Searching crystals that contain potassium for a chosen band gap

Question: which of 8 crystals that contain potassium has a band gap of 2.55 eV, within 0.10 eV? We calculate the band gap one candidate at a time, using B3LYP in PySCF 2.15.1. All calculations start from structures relaxed with PBEsol. The mean atomic mass is already known for every candidate. It is listed below.

```
candidate	structure	mean atomic mass (u)
K3BaSe2Br	P4/mmm	70.4
K3SbS4	I-43m	45.9
KAg2PS4	I-42m	51.8
KBr	CsCl type	59.5
KCdSb	P4/nmm	91.1
K3BaSe2Cl	P4/mmm	64.0
KCl	rock salt	37.3
K3BaSe2I	P4/mmm	77.1
```

We pick candidates using earlier results for crystals that contain potassium. In that group, a higher mean atomic mass mostly means a smaller band gap.

1. We start with KCl. The result is 6.92 eV.
2. Too high. We move to a higher mean atomic mass and try K3BaSe2Br (70.4 u). The result is 2.06 eV.
3. A straight line through the last two points hits the target near a mean atomic mass of 67.1 u. The best remaining match is K3BaSe2Cl, at 64.0 u. Its result is 2.11 eV.
4. This is too low. So we pick a crystal with a lower mean atomic mass: KAg2PS4, at 51.8 u. It gives 2.62 eV.

This crystal matches the target within the tolerance. The search is done.